Out of 12 crystals of three elements, one with a band gap of 2.82 eV is wanted, within 0.30 eV. The band gap of each candidate is calculated separately, with mBJ in VASP. Before these calculations, the structures were relaxed with PBEsol.

The table below lists the mean atomic mass of each candidate, which is already known.

```
candidate           mean atomic mass (u)
LiLuO2 (R-3m)                         53
ZrGeO4 (P2/c)                         38
K2SiF6 (Fm-3m)                        24
BeSO4 (I-4)                           18
YAlO3 (R-3c)                          33
LiPO3 (R-3c)                          17
In2CdS4 (spinel)                      67
Li2HfO3 (C2/c)                        40
BaTiO3 (Amm2)                         47
Li2TiF6 (P4_2/mnm)                    20
ZnCdSe4 (P2_1/c)                      82
ScAgS2 (R3m)                          54
```

The selection is guided by a trend seen in earlier results for crystals of three elements: a higher mean atomic mass mostly comes with a smaller band gap.

The search begins with LiLuO2. Its band gap is 5.77 eV. Since the value is too high, the next choice is In2CdS4, with a higher mean atomic mass of 67 u. The result is 2.76 eV. With this result, the search for a crystal near 2.82 eV is complete.